A sequence of runs with rSCAN in GPAW is carried out to identify the biaxial strain in the (0001) plane at which the density of LaAlH6 (R-3m) equals 3.699 g/cm³ within 0.005 g/cm³. The settings considered here are restricted to -0.5, 0, +0.5 and +1 %.

The search is begun at 0 %, where 3.735 g/cm³ is found.

It is known that stretching a crystal usually lowers its density. With the current value too high, the calculation was therefore repeated at +0.5 %, which yielded 3.701 g/cm³. With this value, the target of 3.699 g/cm³ is met within the tolerance, so the search was ended after two runs.